# Matching a required band gap within a set of crystals that contain scandium

Calculations with rSCAN in VASP are used to find, among 11 crystals that contain scandium, one whose band gap equals 0.409 eV within 0.090 eV. One candidate is calculated at a time. For reference, the mean nearest-neighbour distances of the candidates, taken from earlier calculations, are as follows.

| candidate | mean nearest-neighbour distance (Å) |
|---|---|
| ScN (rock salt) | 2.252 |
| LaSc6InN8 (C2/m) | 2.223 |
| ScGa3 (Cu3Au type) | 2.878 |
| YScN2 (P4/mmm) | 2.353 |
| Sc2SO2 (I4/mmm) | 2.257 |
| ScRh (CsCl type) | 2.781 |
| ScGaN2 (R-3m) | 2.168 |
| ScAlN2 (R-3m) | 2.112 |
| MgScAg2 (Heusler) | 2.905 |
| Ba2ScNbO6 (P4/mmm) | 2.182 |
| ScTa2AlO8 (P2) | 1.926 |

The search draws on a tendency seen in earlier results for crystals that contain scandium, where those with a larger mean nearest-neighbour distance mostly have a smaller band gap.

The first candidate is Ba2ScNbO6, with a band gap of 0.779 eV. As the result exceeds the target, the next candidate should have a larger mean nearest-neighbour distance. Sc2SO2, with 2.257 Å, yields 2.140 eV. The result for Sc2SO2 does not follow the rule of thumb and lies further from the target. The mean nearest-neighbour distance alone is thus an incomplete guide. To bring the result down, a crystal with a larger mean nearest-neighbour distance is chosen, namely ScRh at 2.781 Å, and it yields 0.000 eV. Since the result is below target, YScN2 is chosen for its smaller mean nearest-neighbour distance of 2.353 Å. It gives 0.419 eV. As the result falls within the tolerance, this crystal is the one the search was for.